The task is to find, among 13 films that contain lithium, one with an ionisation energy of 6.508 eV, within 0.100 eV. Candidates are calculated one after another with r2SCAN in VASP 6.6.1. The structures were not relaxed with the method used for these calculations. They come from an earlier relaxation with PBEsol.

The band gap of each candidate is known from earlier calculations and is listed in the table below.

```
candidate,crystal structure,film,band gap (eV)
LiSbTe2(10-10),P-3m1,11.1 Å,0.95
LiZnP(110),–,"8 Å, Li at the surface",1.64
BaLiBi(11-20),P-6m2,9.7 Å,0.40
Li4NCl(11-20),R-3m,7.2 Å,1.80
Li3AgHN(001),–,"10 Å, Ag at the surface",1.42
LiScTe2(11-20),R3m,9.2 Å,1.08
Li2ZrN2(10-11),P-3m1,7.5 Å,1.31
Li9AgO5(311),–,"14 Å, Ag at the surface",1.26
Li3Ag2Br5(001),–,"14 Å, Ag at the surface",1.67
LiAgCl2(11-20),R3m,4.0 Å,3.84
LiMgSb(110),half-Heusler,6.7 Å,0.53
Li2AlGaO4(010),C2/m,7.1 Å,3.20
Li2S(110),antifluorite,16.0 Å,4.00
```

Among films that contain lithium, a larger band gap has mostly gone with a higher ionisation energy in earlier results. This guides which candidate to try next. Li3AgHN(001) is the first candidate. Its result is 4.774 eV. Since the result is below the target, the next candidate should have a larger band gap. We choose LiAgCl2(11-20) (3.84 eV), which gives 6.561 eV. This crystal therefore meets the target of 6.508 eV, and the search is complete.